## A target formation energy among crystals of space group P31m that contain oxygen

Which of 10 crystals of space group P31m that contain oxygen reaches a formation energy of -1.9995 eV/atom, within 0.1000 eV/atom? To answer this, the formation energy is computed with PBEsol in VASP for one candidate at a time.

Earlier calculations already provide the volume per atom for every candidate, and these values are collected in the following table.

```
candidate,volume per atom (Å³)
Lu2Y3AlO9,12.7
MgZn3Cd2O6,13.2
LuY3Al2O9,12.4
K3As5O9,20.0
Zn6Te5O,24.5
Mg5ZnO6,11.9
MgCd5O6,15.5
Na6S5O,20.8
Mg3Zn2CdO6,12.5
Cd5SnO6,16.5
```

The choice is guided by earlier results for crystals of space group P31m that contain oxygen, where the formation energy is mostly higher when the volume per atom is larger.

The search starts with Na6S5O, and the calculation gives -0.8999 eV/atom.

Since the result lies above the target, a crystal with a smaller volume per atom is taken next: Cd5SnO6, at 16.5 Å³, which gives -1.0749 eV/atom.

This is too high, so the next candidate should have a smaller volume per atom. The choice is Mg3Zn2CdO6, whose volume per atom is 12.5 Å³, and it gives -2.0198 eV/atom.

The result matches the target of -1.9995 eV/atom within the tolerance, so the search stops with this crystal.